Search over pressure for a target Young's modulus of Ge (diamond)

This search looks for the pressure at which Ge (diamond) reaches a Young's modulus of 131 GPa, within 1 GPa. I ran the calculations with PBEsol in VASP. In this setup, runs are possible only at 0, 1.5, 3, 4.5 and 6 GPa.

I began with a run at 0 GPa, which gave 117 GPa. Because the first result was too low at the extreme setting, only one side of the range is left to search. I took 3 GPa next and obtained 127 GPa. From a straight line through the last two runs I expected the target near 4.2 GPa. The run at 4.5 GPa, the nearest setting, gave 131 GPa. The result lies within the tolerance of the target, so no further runs are needed.